The question in this part is which of 8 crystals of space group P6_3mc that contain sulfur has an elastic constant C33 of 123.20 GPa, within 2.00 GPa, where the elastic constant C33 is calculated for one candidate at a time with PET-OMat-S in UPET.

The following table summarises the mean nearest-neighbour distance of each candidate as known from earlier calculations.

| candidate | mean nearest-neighbour distance (Å) |
|---|---|
| ZnBeS2 | 2.1763 |
| CdS | 2.5701 |
| Na6ZnSe3S | 2.6783 |
| Zn2CdS3 | 2.3894 |
| ZnS | 2.3586 |
| La4CdS6O | 2.5943 |
| MgHgS2 | 2.5037 |
| HgS | 2.5972 |

Previous results for crystals of space group P6_3mc that contain sulfur reveal a tendency for a larger mean nearest-neighbour distance to accompany a lower elastic constant C33, and the candidates were chosen with this in mind. I started with HgS, and its elastic constant C33 comes out as 82.54 GPa. This is too low, so the next candidate should have a smaller mean nearest-neighbour distance: Zn2CdS3, with a mean nearest-neighbour distance of 2.3894 Å, which gives 123.22 GPa. This meets the target: Zn2CdS3 gives 123.22 GPa, after two runs in total.